Selecting among crystals of space group Amm2 that contain platinum by maximum atomic spin moment

Among 11 crystals of space group Amm2 that contain platinum, one with a maximum atomic spin moment of 3.7 μB, within 0.1 μB, is sought. Calculations use PBEsol in VASP, one candidate per run. The candidates and their mean nearest-neighbour distances, from earlier calculations:

| candidate | mean nearest-neighbour distance (Å) |
|---|---|
| Co4Ni3PtB4 | 2.087 |
| Fe2Co2NiPt | 2.498 |
| Mn2Fe5Pt | 2.437 |
| Fe4NiCu2Pt | 2.497 |
| Co3PtRu2Si3 | 2.357 |
| MnFeNi9Pt | 2.456 |
| Co2PdPt3Si3 | 2.377 |
| Mn2Fe2Ni3Pt | 2.495 |
| Fe3Pt2Re3 | 2.530 |
| Fe3Ni5Pt4 | 2.515 |
| MnFePd3Pt3 | 2.707 |

Earlier results for crystals of space group Amm2 that contain platinum show that those with a larger mean nearest-neighbour distance mostly have a larger maximum atomic spin moment. This guides the choice of the next candidate.

First run: Mn2Fe2Ni3Pt, giving 3.1 μB. To raise the value, Fe3Pt2Re3 (mean nearest-neighbour distance 2.530 Å, so larger) is tried: 1.7 μB. Fe3Pt2Re3 does not follow the rule of thumb. Its result moved away from the target, so mean nearest-neighbour distance alone does not decide. MnFePd3Pt3 follows, chosen for its larger mean nearest-neighbour distance of 2.707 Å. Result: 3.7 μB. That meets the target within the tolerance. This crystal is the one sought, and the search ends here.